The question here is which of 11 crystals that contain vanadium has a density of states near the Fermi level of 0.407 states/eV per atom, within 0.020 states/eV per atom, with the density of states near the Fermi level calculated for one candidate at a time at the revPBE level in GPAW. Before these calculations, all structures were relaxed using r2SCAN.

For all candidates the mean atomic mass is available in advance, as the following table shows.

\begin{tabular}{lrr}
\hline
candidate & structure & mean atomic mass (u) \\
\hline
V2S5 & I4/mmm & 37.5 \\
V2Se5 & I4/mmm & 71.0 \\
V3Ga & Cmmm & 55.6 \\
HfV3C4 & C2/m & 47.4 \\
V3B4 & Immm & 28.0 \\
ZrTi2VSi4 & Pmmm & 43.8 \\
VWO5 & I4mm & 45.0 \\
Ti3VSi2Ge2 & Pm & 49.5 \\
V2O5 & I4/mmm & 26.0 \\
TaVS5 & I4mm & 56.0 \\
ZrNbV2Si4 & Pmm2 & 49.8 \\
\hline
\end{tabular}

Since earlier results for crystals that contain vanadium show that those with a higher mean atomic mass mostly have a higher density of states near the Fermi level, the mean atomic mass of each candidate offered a guide to where its density of states near the Fermi level would lie.

1. Beginning with V2Se5, one obtains a density of states near the Fermi level of 0.754 states/eV per atom.
2. Too high a result leads next to ZrNbV2Si4, whose mean atomic mass of 49.8 u is lower, and the calculation gives 0.693 states/eV per atom.
3. As the result exceeds the target, the search turns to a crystal with a lower mean atomic mass, namely V3B4 (28.0 u), and obtains 0.415 states/eV per atom.

The crystal thus satisfies the requirement, and the search concluded after three runs.